Target for this search: a volume per atom of 16.0 Å³, within 0.3 Å³, among 12 crystals of two elements. The candidates are calculated one by one with PBEsol+D3 in GPAW. The candidates and their known values of the mean atomic mass are listed below.

\begin{tabular}{lrr}
\hline
candidate & structure & mean atomic mass (u) \\
\hline
CuO & Cccm & 39.8 \\
Au3Pd & Cu3Au type & 174.3 \\
HfN & NiAs type & 96.2 \\
Nb3In & Pm-3n & 98.4 \\
LiH & rock salt & 4.0 \\
SiC & wurtzite & 20.0 \\
PtMo3 & Cu3Au type & 120.7 \\
ZrB2 & P6/mmm & 37.6 \\
AlCu3 & Cu3Au type & 54.4 \\
TiAl3 & Cu3Au type & 32.2 \\
TiSe & NiAs type & 63.4 \\
Ti3Sn & Fm-3m & 65.6 \\
\hline
\end{tabular}

Among crystals of two elements, a higher mean atomic mass has in earlier results mostly gone with a larger volume per atom, and the selection is made accordingly. For PtMo3, the first candidate, the calculation gave 14.7 Å³. As the value is too low, the search moved to a higher mean atomic mass, choosing Au3Pd (174.3 u). The calculation gave 16.1 Å³. This identifies the crystal in question, and no further candidates were examined.